**Finding a crystal with a given bulk modulus among crystals that contain niobium**

Of 11 crystals that contain niobium, which reaches a bulk modulus of 194 GPa (tolerance 6 GPa)? Each candidate is calculated in turn with PET-OMat-S in UPET 0.3.1. Earlier calculations give the following volume per atom for the candidates.

```
candidate            volume per atom (Å³)
NbW2CN2 (P-6m2)                      10.7
Ta3NbC2 (P3m1)                       14.0
TaNbC2 (C2/m)                        11.3
HfNb2WSi4 (Pm)                       15.6
NbW3Si7Ge (Cm)                       14.2
Nb2CrCo3 (P6_3/mmc)                  12.9
Nb5WMo4 (P4/mmm)                     17.0
Ti4TaNb2Al9 (Pmmm)                   16.4
HfTaNb2C4 (R3m)                      11.6
HfNb3N4 (R-3m)                       11.2
ZrNbSi4 (F222)                       15.7
```

Earlier results for crystals that contain niobium show that a larger volume per atom mostly goes with a lower bulk modulus. This guides the choice of the next candidate.

Starting with NbW2CN2, the bulk modulus comes out as 345 GPa. Since the value is above the target, HfNb2WSi4 follows, with its larger volume per atom of 15.6 Å³. It gives 183 GPa. A smaller volume per atom should raise the result. Candidate NbW3Si7Ge (14.2 Å³) gives 196 GPa. That matches the target within tolerance. The search ends with this crystal.